Using UPET 0.3.1 at the PET-OMat-S level, we looked for a crystal among 11 crystals of three elements whose maximum zone-centre phonon frequency without LO shift is 792.12 cm⁻¹, within 20.00 cm⁻¹, one calculation at a time.

Previous calculations provide the volume per atom for every candidate, listed below.

```
candidate         volume per atom (Å³)
Pt4Si3Ge (R3m)                    15.6
GaInN2 (P-4m2)                    13.8
Cu2SnSb (P-6m2)                   19.5
Ge3Sn3N8 (C2)                     13.5
CoNi4Cu5 (P-6m2)                  11.2
CuAgCl2 (P3m1)                    23.0
Cd5Te4Se (C2/m)                   28.0
Al3As3N8 (Pm)                     12.1
NiRuGe2 (P2_1)                    13.8
Ni7RuSi4 (C2/m)                   11.3
Pt8Si3Ge (Pm)                     15.3
```

Going by earlier results for crystals of three elements, candidates with a larger volume per atom should mostly have a lower maximum zone-centre phonon frequency without LO shift, so the choice is made on that basis.

Starting with Al3As3N8, we obtain 944.48 cm⁻¹. The result is above the target, so we moved to Pt8Si3Ge, whose volume per atom is larger at 15.3 Å³. It gives 412.47 cm⁻¹. From the last two runs, a linear estimate points to a volume per atom of about 13.0 Å³. Ge3Sn3N8, with 13.5 Å³, is closest among the rest and yields 783.64 cm⁻¹. This meets the target of 792.12 cm⁻¹, so it is the crystal in question.